The task is to find the biaxial strain in the (100) plane at which Mg2AlCuSe4 (I-42m) has a mean nearest-neighbour distance of 2.4401 Å, to within 0.0010 Å, using calculations with PET-OMAD-S in UPET. You are limited to the settings -3, -1.5, 0, +1.5 and +3 %, and no runs can be made at values in between.

A first run at 0 % gives a value of 2.4476 Å.

Since the value is too high and stretching a crystal usually moves its atoms apart, there is no need to test settings on the other side. The next run, at −1.5 %, produces 2.4405 Å.

That is close enough to the target of 2.4401 Å, and the search stops after two runs.